## Finding a target Fermi velocity among crystals that contain silicon

We search 10 crystals that contain silicon for a Fermi velocity of 3.5 ×10⁵ m/s within 0.4 ×10⁵ m/s, running revPBE in SIESTA on one candidate after another. The table below lists the mean nearest-neighbour distance of each candidate from earlier calculations.

```
candidate  structure  mean nearest-neighbour distance (Å)
Pt2Si         I4/mmm                                2.505
SiSn       rock salt                                2.858
RuSi2       fluorite                                2.480
WMoSiN          Pmm2                                2.285
NiSi2       fluorite                                2.371
MoSi2       fluorite                                2.548
CoSi2       fluorite                                2.334
InSi       rock salt                                2.852
TaWSiN          Pmm2                                2.315
SiGe       rock salt                                2.652
```

Among crystals that contain silicon, those with a larger mean nearest-neighbour distance mostly have a higher Fermi velocity, according to earlier results. We use this to choose the next candidate. Starting with InSi, we obtain 11.8 ×10⁵ m/s. The result exceeds the target. We move to a smaller mean nearest-neighbour distance and take NiSi2 (2.371 Å), which yields 7.0 ×10⁵ m/s. To bring the value down, we pick a crystal with a smaller mean nearest-neighbour distance, WMoSiN at 2.285 Å. It gives 3.6 ×10⁵ m/s. This crystal fits the target of 3.5 ×10⁵ m/s, and the search stops here.